### Tuning the work function of TiSnSe4 (single layer) through the biaxial strain in its plane

Using GPAW with PBEsol, we search for the biaxial strain in its plane at which the work function of TiSnSe4 (single layer) equals 5.910 eV to within 0.010 eV. The crystal structures were not relaxed with the same method. That step had already been done with PBE. For this question, results are available only for -1.5, -0.75, 0, +0.75 and +1.5 %.

Our starting point is 0 %. There the result is 5.810 eV.

Since the result is too low and one run does not show which way to move, a second run follows at +1.5 %. It yields 5.907 eV.

With this, the target of 5.910 eV is met within the tolerance, and we stop.